### A target elastic constant C11 among crystals of space group P-4m2 that contain phosphorus

The target is an elastic constant C11 of 96 GPa with a tolerance of 3 GPa, among 12 crystals of space group P-4m2 that contain phosphorus. Calculations use MACE-MPA-0 in MACE 0.3.16, one candidate at a time. Known mean nearest-neighbour distances from earlier calculations, one per candidate:

| candidate | mean nearest-neighbour distance (Å) |
|---|---|
| Al2SbP | 2.475 |
| AlInP2 | 2.445 |
| Ga3BP2N2 | 2.009 |
| In2AsP | 2.616 |
| In2SbP | 2.681 |
| InBP2 | 2.180 |
| GaAlP2 | 2.381 |
| Al2Ga2Sb3P | 2.587 |
| Ga2SbP | 2.480 |
| LiTlSnP2 | 2.716 |
| AlGa2SbP4 | 2.421 |
| Al3CuP2Se2 | 2.395 |

In earlier results on crystals of space group P-4m2 that contain phosphorus, the elastic constant C11 was mostly lower for those with a larger mean nearest-neighbour distance. This trend guides the choice.

The search starts with AlInP2, which yields 151 GPa.

The value is too high. Moving to a larger mean nearest-neighbour distance, we take LiTlSnP2, whose mean nearest-neighbour distance is 2.716 Å, and obtain 20 GPa.

A linear estimate from the last two results places the target near a mean nearest-neighbour distance of 2.559 Å. The closest candidate left is Al2Ga2Sb3P, at 2.587 Å, which yields 98 GPa.

The result meets the target, so this crystal ends the search.